Task: find which of 10 crystals of space group I-4m2 has a bulk modulus of 52 GPa within 4 GPa, calculating the bulk modulus with LDA in SIESTA 5.4.2 for one candidate at a time.

Volume per atom for each candidate, from earlier calculations:

\begin{tabular}{lr}
\hline
candidate & volume per atom (Å³) \\
\hline
Al2InAs3 & 24.104 \\
SiGeSn2O8 & 11.045 \\
Al2InSb3 & 30.286 \\
Al2CuAsTe2 & 25.056 \\
AlIn2P3 & 23.357 \\
Be5SeS4 & 14.183 \\
In3SbP2 & 27.905 \\
Mg5TeSe4 & 27.034 \\
AlIn2N3 & 13.400 \\
Ga3As2P & 21.521 \\
\hline
\end{tabular}

In earlier results for crystals of space group I-4m2, volumes per atom and bulk moduli mostly move in opposite directions, a larger volume per atom going with a lower bulk modulus. This guides the choice.

The first run, for Be5SeS4, gives 103 GPa.

The result is too high. Ga3As2P, with the larger volume per atom of 21.521 Å³, follows and gives 78 GPa.

Linear estimate from the last two results: volume per atom about 29.153 Å³. Closest remaining: Al2InSb3 at 30.286 Å³, result 54 GPa.

This matches 52 GPa within the tolerance, so this crystal is the one looked for.